# Shear strain between [0001] and [11-20] as a route to a target band gap in SiGe3 (R3m)

Calculations with B3LYP in VASP are used to find the shear strain between [0001] and [11-20] at which SiGe3 (R3m) has a band gap of 1.32 eV. A deviation of up to 0.02 eV is accepted. Relaxation of the structures was done earlier, using PBEsol. The search is limited to the settings 0, +1.2, +2.4 and +3.6 %, since runs are possible there and nowhere else.

A first run at +1.2 % gives 1.35 eV. Too high so far. To learn the direction, a second run is made at +2.4 %, giving 1.26 eV. No available setting meets the target. The neighbouring settings +1.2 % and +2.4 % give results on either side of 1.32 eV, but both miss the tolerance. Closest is +1.2 %, at 1.35 eV. Linear interpolation puts the target at about +1.6 %.